Calculations with VASP at the PBE level are used to find the pressure at which Al2In2BN5 (R3m) has a band gap of 0.408 eV ± 0.004 eV. No runs are provided outside the set 0, 3, 6 and 12 GPa.

A first calculation at 0 GPa gives 0.356 eV.
After the first run, at a boundary setting, the value fell short of the target. The search continues on the one remaining side with 3 GPa, which yields 0.384 eV.
A linear estimate based on the last two runs gives 5.6 GPa. The closest available setting is 6 GPa. It yields 0.407 eV.
This value meets the target within the tolerance, and the search is finished after three runs.

The following table lists every run described above, in order of execution.

| pressure (GPa) | band gap (eV) |
|---|---|
| 0 | 0.356 |
| 3 | 0.384 |
| 6 | 0.407 |